Here is how I searched the 9 films that contain cadmium for one with an electron affinity of 5.25 eV, to within 0.02 eV. Each electron affinity was calculated separately with PBE in GPAW. The geometries come from an earlier relaxation with LDA, not from these calculations.

Earlier calculations give the band gap for every candidate, and I have collected these in the following table.

| candidate | crystal structure | film | band gap (eV) |
|---|---|---|---|
| ZnCdSb3I(010) | Cc | 15.0 Å | 0.432 |
| Cd2SeS(100) | Pmn2_1 | 8.3 Å | 1.800 |
| CdO(110) | zinc blende | 10.6 Å | 0.415 |
| CdTe(10-10) | wurtzite | 7.9 Å | 1.461 |
| Mg2ZnCdO4(11-20) | P3m1 | 4.9 Å | 1.871 |
| ZnCd2Te2Se(010) | Imm2 | 6.5 Å | 1.278 |
| MgCdTe2(11-20) | P3m1 | 9.1 Å | 2.188 |
| CdHgSeS(11-20) | P3m1 | 8.4 Å | 1.342 |
| Mg2CdHg2Te3S2(010) | Cm | 8.7 Å | 1.692 |

Earlier results for films that contain cadmium show that those with a larger band gap mostly have a smaller electron affinity, and I used this to guide the choice.

1. My first choice was ZnCdSb3I(010), and its electron affinity turned out to be 4.21 eV.
2. Since the result was below the target, I moved to CdO(110), with a smaller band gap of 0.415 eV, and got 5.24 eV.

That makes this crystal the one being looked for, and the search stops here.